Dependence of the mean nearest-neighbour distance of Cd (hcp) on the biaxial strain in the (0001) plane

This section determines the biaxial strain in the (0001) plane that brings the mean nearest-neighbour distance of Cd (hcp) to 2.87 Å, to within 0.01 Å, using PET-OMAD-S as implemented in UPET 0.3.1. Calculations are available only at the settings -4.5, -3, -1.5 and 0 %.

A first calculation at 0 % gives a value of 2.96 Å.
It is established that stretching a crystal usually moves its atoms apart. Since the value so far is too high, the search moved to -1.5 %, where the calculation gave 2.91 Å.
The last two results, joined by a straight line, point to about -2.7 %. Since the nearest available setting is -3 %, the next run is made there. It gives 2.87 Å.
This is close enough to the target of 2.87 Å, and the search stops.